Here we search 9 crystals that contain aluminium for one with a formation energy of -2.45 eV/atom, accepting a deviation of 0.03 eV/atom. The calculations, made one candidate at a time, use LDA in CP2K. We start from earlier calculations, which provide the volume per atom of each candidate. The following table summarizes them.

| candidate | structure | volume per atom (Å³) |
|---|---|---|
| ZnAlGaSiAs4 | I-4 | 21.562 |
| AlCuI3Br | Cm | 28.480 |
| AlGaInBiSb4 | I-4 | 32.737 |
| Al8CoNi3 | C2/m | 14.274 |
| AlIn2SbAs2 | I-4m2 | 27.569 |
| ScAlCu2O4 | P2/m | 10.920 |
| Al3Sb2N | P3m1 | 21.591 |
| AlGa4Sb5 | R3m | 27.911 |
| Al4As3P | Pm | 22.454 |

Within crystals that contain aluminium, earlier results show that the formation energy is mostly higher when the volume per atom is larger. This observation guides the choice that follows.

The first candidate is Al8CoNi3, with a calculated formation energy of -0.42 eV/atom. This is too high, so we next choose a crystal with a smaller volume per atom: ScAlCu2O4, whose volume per atom is 10.920 Å³. It gives -2.44 eV/atom. This crystal therefore meets the target of -2.45 eV/atom, and the search is complete. It took two runs.